# Which share of Cu replaced by Ag gives CuPSe (Pnma) the wanted shear modulus

For CuPSe (Pnma), the share of Cu replaced by Ag is sought that brings the shear modulus to 27.7 GPa, within 0.7 GPa, using PET-OMat-S calculations in UPET. Only the settings 0, 25, 50, 75 and 100 % can be computed.

The first run, at 25 %, gives 22.5 GPa.

Below the target, and with one run the way to go is unclear. The run at 0 % gives 27.5 GPa. This matches the target within the tolerance. The search ends here, after two runs.